Finding the strain along [001] under uniaxial stress that gives MgGeP2 (I-42d) a target minimum direct gap

We want to find the strain along [001] under uniaxial stress at which MgGeP2 (I-42d) has a minimum direct gap of 2.38 eV, to within 0.01 eV, using HISS in the unnamed code. The crystal structures used here had been relaxed beforehand with r2SCAN. The calculations can only be carried out at 0, +0.8, +1.6 and +2.4 %, so the answer has to come from among these settings.

At +2.4 %, the first calculation yields 2.56 eV. Since the extreme setting we began with gave a value that was too high, the search could only proceed in one direction. Running +1.6 % next gave 2.50 eV. The linear estimate from the last two runs is about 0.00 %. The closest setting we can use is 0 %, which yields 2.38 eV. This meets the tolerance, and the search is finished.